The question here is which of 9 crystals that contain lithium has a volume per atom of 13.86 Å³, within 0.50 Å³. The volume per atom is calculated one candidate at a time with PET-OMAD-S in UPET. The mean atomic mass of each candidate is already known and is listed in the table below.

| candidate | structure | mean atomic mass (u) |
|---|---|---|
| LiPd3 | Cu3Au type | 81.5 |
| Li2InPd | F-43m | 58.8 |
| Li2YSbSe4 | P2/m | 67.6 |
| Li4ClF3 | Pm-3m | 15.0 |
| Li2Au5 | C2/m | 142.7 |
| Li2YSbTe2Se2 | P2/m | 79.7 |
| Li4NCl | R-3m | 12.9 |
| LiInSi | half-Heusler | 49.9 |
| LiGeBO4 | I-4 | 22.1 |

The choice of candidates was guided by a trend seen in earlier results for crystals that contain lithium: those with a higher mean atomic mass mostly have a larger volume per atom.

The first candidate is Li2Au5, and its volume per atom comes out as 15.91 Å³.

The value is too high. The next choice is therefore LiPd3, which has a lower mean atomic mass of 81.5 u, and its result is 13.87 Å³.

The result is within the tolerance, which means this crystal is the answer, found after two runs.